### Biaxial strain in the (001) plane as a control on the Poisson's ratio of AlSb (zinc blende)

For AlSb (zinc blende), we search for the biaxial strain in the (001) plane that yields a Poisson's ratio of 0.2601 within 0.0005, running PBEsol calculations in Quantum ESPRESSO. Only the settings 0, +0.5, +1 and +1.5 % enter the calculations, so the answer must come from among them.

We begin at 0 % and obtain 0.2711.
With the first run at the edge of the range and its value too high, every remaining candidate lies on one side. The search turns to +1 % and obtains 0.2636.
A straight line through the last two runs reaches the target at about +1.47 %. The nearest available setting is +1.5 %, and it gives 0.2602.
This meets the target of 0.2601 within the tolerance, so no further runs are needed.

All of these runs appear in the following table, in the order in which they were carried out.

```
strain (%)  Poisson's ratio
0                    0.2711
1                    0.2636
1.5                  0.2602
```